Using PBEsol in GPAW 26.7.0, we search for the biaxial strain in its plane at which the minimum optical phonon frequency of MoS2 (single layer) equals 280 cm⁻¹ within 1 cm⁻¹. Runs are possible only at 0, +1, +2 and +4 %.

The first run, at 0 %, gives 285 cm⁻¹.

Since the first run, at an extreme setting, came out too high, settings on only one side are left. Next: +1 %, giving 282 cm⁻¹.

A straight line through the last two results meets the target at about +1.7 %, so we run at the nearest available setting, +2 %, and get 279 cm⁻¹.

That lies within tolerance of the target of 280 cm⁻¹. The search ends after three runs.